We determine the pressure for which the lattice parameter c of InCuO2 (R-3m) comes to 17.162 Å, within 0.002 Å, by a sequence of calculations with LDA in SIESTA 5.4.2. At settings other than 0, 1.5, 3 and 6 GPa, no runs could be done.

Starting at 0 GPa, one obtains 17.173 Å. The current result is too high, and pressure usually shortens the lattice parameters. This fixes the side on which the next setting is chosen. At 3 GPa the calculation gives 17.150 Å.

A straight line through the last two runs reaches the target at about 1.4 GPa. The nearest available setting is 1.5 GPa, which gives 17.161 Å. This lies within the tolerance, and the search ends after three runs.